We seek the biaxial strain in the (10-10) plane at which the minimum optical phonon frequency of Pd (hcp) reaches 73.99 cm⁻¹ within 1.00 cm⁻¹, using calculations with EAM in LAMMPS. Calculations are available only at -2, -1, 0, +1 and +2 %.

We start at 0 %, which gives 80.28 cm⁻¹. Too high, but with one run the direction is unknown. A second run at -1 % gives 84.89 cm⁻¹.

A straight line through the last two runs reaches the target at about +1.4 %. The nearest available setting, +1 %, gives 74.63 cm⁻¹. The target of 73.99 cm⁻¹ is thus met within tolerance, after three runs.